Using r2SCAN in GPAW, I calculate the effective hole mass of one candidate at a time, looking among 10 crystals of space group Pm for a value of 0.28 mₑ within 0.03 mₑ. The geometries come from an earlier relaxation with PBEsol. Earlier calculations give the minimum direct gap of each candidate:

\begin{tabular}{lr}
\hline
candidate & minimum direct gap (eV) \\
\hline
Zn4SeS3 & 2.456 \\
LaYH2O4 & 4.636 \\
Ga5In3P8 & 1.550 \\
Sc2GaBN4 & 2.260 \\
ZnCd3Te2Se2 & 0.912 \\
AlGa2InAs4 & 1.036 \\
GaIn2BN4 & 1.081 \\
MgCd3Te2Se2 & 1.000 \\
GeSnS2 & 0.999 \\
Ga2Sb2As3P & 1.082 \\
\hline
\end{tabular}

I rely on a trend from earlier results for crystals of space group Pm: those whose minimum direct gap is larger mostly have an effective hole mass that is larger.

The first candidate is Zn4SeS3, and its effective hole mass comes out as 0.43 mₑ. The result is above the target. Next is Sc2GaBN4, whose minimum direct gap is smaller at 2.260 eV. It gives 1.09 mₑ. Against the rule of thumb, Sc2GaBN4 moved the value away from the target. The minimum direct gap does not decide everything. Since the result is too high, I chose a crystal with a smaller minimum direct gap next, namely ZnCd3Te2Se2 (0.912 eV), and it gives 0.26 mₑ. This is the crystal I was looking for, so the search ends here.